The volume per atom of CaIn2 (P6_3/mmc) depends on the biaxial strain in the (0001) plane. Which biaxial strain in the (0001) plane gives 26.363 Å³, within 0.090 Å³? MACE-MPA-0 calculations in MACE are used to find out. Runs are available only at -2.4, -1.2, 0, +1.2 and +2.4 %.

At -1.2 %, the first run gives 26.768 Å³. The value is too high, and stretching a crystal usually gives it more volume. So -2.4 % comes next. It gives 26.364 Å³. This meets the target of 26.363 Å³. No further runs.